Finding the right strain along the line at right angles to a shortest lattice vector under uniaxial stress for a chosen mean nearest-neighbour distance in CoC2S2N2 (single layer)

The goal is a mean nearest-neighbour distance of 1.431 Å for CoC2S2N2 (single layer), give or take 0.001 Å. The question is what strain along the line at right angles to a shortest lattice vector under uniaxial stress gets there. We use PBE calculations in SIESTA to find out. Runs were possible at a fixed set of settings only. These were 0, +1.5, +3 and +6 %.

The search begins at 0 %, with a result of 1.427 Å. The current value is too low. Here the physics helps, since stretching a crystal usually moves its atoms apart. The next setting is therefore +3 %. It gives 1.436 Å.

Draw a straight line through the last two points. It reaches the target near +1.3 %. At +1.5 %, the nearest option, the result is 1.431 Å. That is within the tolerance, and the search ends.